Finding the pressure that gives Li3Sb (P6_3/mmc) the wanted lattice parameter c

The target is a lattice parameter c of 8.16 Å for Li3Sb (P6_3/mmc), within 0.02 Å. I varied the pressure and calculated each setting with MACE-MPA-0 in MACE. At the moment the only settings I can compute are 0, 1.5, 3 and 4.5 GPa.

The first run, at 0 GPa, gives 8.34 Å.

Right now the value is too high. Since pressure usually shortens the lattice parameters, I moved to 1.5 GPa. The value there is 8.20 Å.

The direction was right, the distance too short. The next run, at 3 GPa, gives 8.08 Å.

The search ends without a match. The results for 1.5 GPa and 3 GPa bracket 8.16 Å, and there is no setting between these two. Still, neither is close enough. I would report 1.5 GPa, which gives 8.20 Å and is the closer of the two. A linear estimate puts the crossing at about 2.0 GPa.